Minimum direct gap of PdSeO3 (single layer) as a function of biaxial strain in its plane

This section describes a search for the biaxial strain in its plane that brings the minimum direct gap of PdSeO3 (single layer) to 1.428 eV, within 0.007 eV. All runs use LDA in Quantum ESPRESSO 7.5. The crystal structures used in these calculations had previously been relaxed with PBEsol. Calculations are available only at the following settings: -1.5, 0, +1.5 and +3 %.

At 0 %, the starting point, the calculation returns 1.375 eV. This is too low. Since a single run does not show in which direction to move, a second run is made at +3 %, giving 1.469 eV.

On a linear estimate from the last two runs, the target lies near +1.7 %. The closest setting available is +1.5 %, and the result there is 1.424 eV. As this lies within the tolerance, the search terminates here.